Which of 10 sheets that contain tantalum has a work function of 4.567 eV, within 0.050 eV? You calculate the work function for one candidate at a time with r2SCAN+rVV10 in VASP.

Previous calculations supply the mean nearest-neighbour distance of all candidates, listed below.

\begin{tabular}{lrr}
\hline
candidate & form & mean nearest-neighbour distance (Å) \\
\hline
TaS2 & single layer & 2.47 \\
HfTaTe2S2 & single layer & 2.60 \\
TaMoS4 & single layer & 2.43 \\
TaWSeS3 & 2 layers & 2.44 \\
TaW3S8 & 2 layers & 2.41 \\
TaTeSe & single layer & 2.66 \\
TaMoSe4 & single layer & 2.55 \\
HfTaTe4 & single layer & 2.82 \\
TaTe2 & single layer & 2.80 \\
TaSe2 & single layer & 2.60 \\
\hline
\end{tabular}

Among sheets that contain tantalum, those with a larger mean nearest-neighbour distance mostly have a smaller work function in earlier results, and this guides our choice.

First you compute HfTaTe2S2 and get 4.678 eV.

The result lies above the target. You move to a larger mean nearest-neighbour distance and pick TaTeSe (2.66 Å), which yields 5.191 eV.

With TaTeSe, the value moves the wrong way. The mean nearest-neighbour distance does not tell the whole story, so you keep searching. To bring the value down, you take HfTaTe4, with a larger mean nearest-neighbour distance (2.82 Å), and obtain 4.561 eV.

That matches the target of 4.567 eV, and the search ends after three runs.